## Screening crystals that contain titanium for a target formation energy

The task is to find, among 10 crystals that contain titanium, a crystal with a formation energy of −1.07 eV/atom. The tolerance is 0.04 eV/atom. The calculations use PET-OMat-S in UPET 0.3.1, one candidate at a time. The table below gives the mean nearest-neighbour distance for each candidate. These values come from earlier calculations.

| candidate | structure | mean nearest-neighbour distance (Å) |
|---|---|---|
| ZrTi2WSi4 | Pmmm | 2.587 |
| TiMnCo4Sn2 | P4/mmm | 2.618 |
| Ti3CN | R3m | 2.093 |
| TiTaNb5N7 | I4mm | 2.176 |
| TiTa3Si2 | Fmm2 | 2.599 |
| TiAlRhRu | P4mm | 2.622 |
| CaTi2S4 | Imma | 2.415 |
| ZrTiSi4 | P-1 | 2.528 |
| CaTiCo10 | P6/mmm | 2.462 |
| Ti3In | P6_3/mmc | 2.925 |

Earlier results for crystals that contain titanium help here. In them, mean nearest-neighbour distance and formation energy mostly increase together. The choice of candidate follows from this. The first crystal tried is ZrTiSi4. The result is −0.57 eV/atom. The value is too high. We therefore choose a crystal with a smaller mean nearest-neighbour distance. That crystal is TiTaNb5N7, with 2.176 Å. It gives −1.09 eV/atom. The value for TiTaNb5N7 is −1.09 eV/atom. This meets the target of −1.07 eV/atom.